The task is to find the biaxial strain in the (001) plane at which NaLiIn4Ag2S8 (C2) has a mean nearest-neighbour distance of 2.4959 Å, to within 0.0010 Å. The calculations use r2SCAN in the unnamed code. Only the settings 0, +1.5, +3 and +4.5 % are available for runs.

The search begins at +3 %, with a result of 2.5147 Å. The value so far is too high. Since stretching a crystal usually moves its atoms apart, the next run uses 0 %. It gives 2.4958 Å. The deviation from the target of 2.4959 Å is within the tolerance, so no further runs are needed. For exactly 2.4959 Å, interpolation between the runs gives a setting of about +0.02 %.